### Finding the pressure that gives Hg3PbTe3Se (P4/mmm) the wanted lattice parameter c

The goal is a lattice parameter c of 5.82 Å, within 0.01 Å, for Hg3PbTe3Se (P4/mmm). The setting to adjust is the pressure, and each run uses PBEsol in VASP. Keep in mind that calculations are possible at 0, 1.5, 3, 4.5 and 6 GPa only.

At 0 GPa, the first run gives 5.94 Å.

So far the result is too high, and it is known that pressure usually shortens the lattice parameters. The search therefore continues with 1.5 GPa and obtains 5.91 Å.

The last two runs, joined by a straight line, point to about 6.0 GPa. At 6 GPa, the nearest setting available, the result is 5.82 Å.

The target of 5.82 Å is now met within the tolerance, and the search is complete.